## Selecting from crystals of three elements by effective hole mass

Which of 11 crystals of three elements has an effective hole mass of 0.700 mₑ, within 0.020 mₑ? The search answers this by calculating one candidate at a time with SCAN in GPAW. Atomic positions and cells were relaxed beforehand with r2SCAN. Previous calculations provide the band gap of all candidates. The table below lists them.

```
candidate	structure	band gap (eV)
MgZrN2	P3m1	2.6
Al8As5P3	Amm2	1.7
MgGeN2	R-3m	2.9
LuGaO3	P6_3/mmc	2.8
Al6AsP5	C222	1.8
ScAgS2	P3m1	1.9
ZnBeS2	P-4m2	3.5
AlGeP	P3m1	1.0
Hf2TiO6	P-3m1	2.3
CsSnI3	cubic perovskite	0.4
ZnCdO2	P3m1	0.3
```

Within crystals of three elements, the effective hole mass is mostly larger where the band gap is larger. This rule from earlier results directs the search.

The search starts with Al6AsP5. The result is 0.344 mₑ. The target is higher than this. A larger band gap is needed. LuGaO3, with 2.8 eV, yields 1.178 mₑ. The straight line through the last two results points to a band gap of about 2.2 eV. The next candidate is Hf2TiO6, at 2.3 eV. Its value is 0.691 mₑ. The result matches the target of 0.700 mₑ within the tolerance. The search ends with this crystal.